## Searching among crystals of four elements for a crystal with a chosen minimum direct gap

Among 14 crystals of four elements, one with a minimum direct gap of 2.056 eV within 0.100 eV is sought. The calculations use PBEsol in Quantum ESPRESSO, one candidate at a time.

From earlier calculations, volume per atom is already known for each candidate:

```
candidate	volume per atom (Å³)
KLaZr2O6 (I-42m)	13.662
Zn5TeSe2S2 (I-4m2)	22.041
Cs2SnI3Br3 (Fmm2)	39.338
Al5GaAs2P4 (Cm)	21.166
CsPbI2Br (Pmmm)	43.805
KLaAu4O8 (I-4)	14.009
RbLiBrF (R3m)	21.845
KLaZr2O6 (Fm-3m)	13.980
HfSi4GeN8 (I-4)	10.688
LaScAl2O6 (R32)	10.223
ZnAlGaO4 (I-4)	12.421
TiSi2SnO8 (P3)	19.160
Al2InAsP2 (I-4m2)	22.773
ScV2GaO8 (P-1)	10.058
```

Guiding the choice is a rule from earlier results for crystals of four elements: as volume per atom rises, minimum direct gap mostly falls. The search begins with Al5GaAs2P4, which gives 1.463 eV. Too low. Next is KLaAu4O8, whose volume per atom of 14.009 Å³ is smaller, with a result of 1.669 eV. The value lies below the target. A candidate with a smaller volume per atom is needed. LaScAl2O6, at 10.223 Å³, gives 3.859 eV. Joining the last two results by a straight line gives a volume per atom of about 13.340 Å³. KLaZr2O6 (I-42m), with 13.662 Å³, is nearest among those left and yields 3.731 eV. Since the result is too high, KLaZr2O6 (Fm-3m) is chosen next for its larger volume per atom of 13.980 Å³, and it gives 2.748 eV. With five runs completed, the search comes to an end without finding the wanted crystal. Both the results and the rule behind the search point to a volume per atom between 13.980 Å³ and 14.009 Å³. Among the candidates not yet computed, none has a value in that interval. The best result remains KLaAu4O8's, with 1.669 eV.